Tuning PbTe (rock salt) to a chosen mean nearest-neighbour distance by varying the share of Pb replaced by Sn

Our aim is a mean nearest-neighbour distance of 3.1979 Å for PbTe (rock salt), within 0.0040 Å. The setting to vary is the share of Pb replaced by Sn, and each run is a PBEsol calculation in Quantum ESPRESSO. Runs can be done at 0, 25, 50, 75 and 100 %, but not at any setting in between or beyond.

At 75 %, the first result is 3.1567 Å.

Since the result is too low and the direction is not yet known, we make a second run at 100 %. The result is 3.1331 Å.

Drawing a straight line through the last two points puts the target near 31 %, so we run at 25 %, the closest setting available, and get 3.1979 Å.

This lies within the tolerance, and we stop here after three runs.